**Data on MoN (NiAs type): mean nearest-neighbour distance versus biaxial strain in the (0001) plane**

At which biaxial strain in the (0001) plane does the mean nearest-neighbour distance of MoN (NiAs type) come to 2.156 Å, within 0.001 Å? The question was answered with PBEsol calculations carried out in VASP. Runs are available at -0.5, 0, +0.5 and +1 % and at no other settings, which means the setting in question can only be one of these.

Starting at 0 %, the calculation gives 2.160 Å.

It is known that stretching a crystal usually moves its atoms apart. With the current value too high, this pointed the search toward -0.5 %, and the run there gave 2.156 Å. Since the value is within the tolerance, the search ends at this run, having used two runs in total.